Goal: find, among 15 crystals that contain niobium, a crystal with a formation energy of -2.14 eV/atom, within 0.09 eV/atom. We run PBE in CP2K on one candidate at a time. We already have the mean atomic mass for every candidate, listed below.

```
candidate    structure  mean atomic mass (u)
KNbS3              R3m                    46
TaNbN2            Pmmn                    75
Ti3NbSi2Ge2       Pmmm                    55
Nb3Mo5N8            Cm                    54
HfNbO4            Cmmm                    56
NbGaO4          Pmc2_1                    38
TaNbAg2O6           C2                    59
HfNbW2C3           R3m                    96
Ta3Nb3P2N4          P1                    78
NbSO              Cmmm                    47
TaNb3N4             Pm                    64
TiNbN2        I4_1/amd                    42
Na2TaNbO6           R3                    42
TaNbAg2O6          R-3                    59
Nb2O5             Pbam                    38
```

So to pick the next candidate, we lean on what earlier results show for crystals that contain niobium: those with a higher mean atomic mass mostly have a higher formation energy. Our first calculation is for HfNbW2C3, and it gives -0.41 eV/atom. The value being too high, the search turns to TaNbAg2O6 (C2), which has a lower mean atomic mass (59 u). Its calculated value is -1.95 eV/atom. The linear estimate from the last two results says mean atomic mass should be about 54 u. We take Nb3Mo5N8, with 54 u, the closest left, and get -0.71 eV/atom. So Nb3Mo5N8 took us further from the target, even though mean atomic mass said otherwise. Mean atomic mass is only a rough guide, and the search continues. Since the result is above the target, we pick NbGaO4 with its lower mean atomic mass of 38 u. That gives -2.19 eV/atom. This crystal fits, and the search ends after four runs.